# A chosen ionisation energy sought among films with (100) faces

Target: an ionisation energy of 5.318 eV within 0.200 eV, among 14 films with (100) faces. Each candidate is calculated in turn with HSE06 in VASP. Crystal structures relaxed with PBEsol before these calculations.

Earlier calculations give the band gap of each candidate:

| candidate | crystal structure | film | band gap (eV) |
|---|---|---|---|
| ZrTiO4(100) | – | 10 Å, O at the surface | 3.9 |
| TiO2(100) | P4_2/mnm | 4.6 Å | 4.8 |
| GaPO4(100) | I-4 | 7.4 Å | 5.0 |
| HfO2(100) | – | 7 Å, O at the surface | 5.3 |
| PbSnS2(100) | C2/m | 8.2 Å | 1.5 |
| BaAl2Te4(100) | I422 | 8.5 Å | 2.9 |
| ZrHfSe4(100) | I-4m2 | 10.5 Å | 1.2 |
| SnO2(100) | rutile | 9.5 Å | 3.0 |
| Ba6Sr5Pb4S15(100) | – | 11 Å, Pb at the surface | 1.6 |
| Cd3Te2Se(100) | I-4m2 | 6.7 Å | 2.2 |
| La2Zn2BiSbO2(100) | – | 8 Å, Bi at the surface | 0.9 |
| SiO2(100) | Pna2_1 | 12.7 Å | 4.0 |
| GeO2(100) | rutile | 6.6 Å | 3.9 |
| CsHF2(100) | – | 9 Å, F at the surface | 8.1 |

Among films with (100) faces, those with a larger band gap have mostly had a higher ionisation energy in earlier results, which guides the search.

Starting with GeO2(100): ionisation energy 9.699 eV.

Above the target, so a smaller band gap is tried next. La2Zn2BiSbO2(100), at 0.9 eV, gives 3.072 eV.

Linear estimate: band gap of about 1.9 eV. Closest remaining candidate Ba6Sr5Pb4S15(100) (1.6 eV) gives 5.099 eV.

Below the target, so a larger band gap is tried next. Cd3Te2Se(100), at 2.2 eV, gives 5.773 eV.

After four runs, the search stops without a result. Its rule and the values found so far call for a band gap between 1.6 eV and 2.2 eV, and no candidate left to try lies in that range. The closest value, 5.099 eV, belongs to Ba6Sr5Pb4S15(100).